**Which strain along [001] under uniaxial stress brings BaSrZrSnO6 (F-43m) to the wanted minimum direct gap?**

We look for the strain along [001] under uniaxial stress at which the minimum direct gap of BaSrZrSnO6 (F-43m) reaches 4.09 eV, within 0.01 eV, and answer this with PBEsol calculations in the unnamed plane-wave code. At present the workflow accepts just the settings -1.5, 0, +1.5 and +3 %.

The first run, at -1.5 %, gives 4.39 eV. At the outermost setting the first run gives a value that is too high. The remaining candidates all lie on one side, and the next run, with 0 %, gives 4.31 eV.

A straight line through the last two runs reaches the target at about +4.1 %. The nearest available setting is +3 %, and it gives 4.09 eV. The result matches 4.09 eV within the tolerance, and the search stops after three runs.

The table below lists all runs described above, in the order in which we made them.

| strain (%) | minimum direct gap (eV) |
|---|---|
| -1.5 | 4.39 |
| 0 | 4.31 |
| 3 | 4.09 |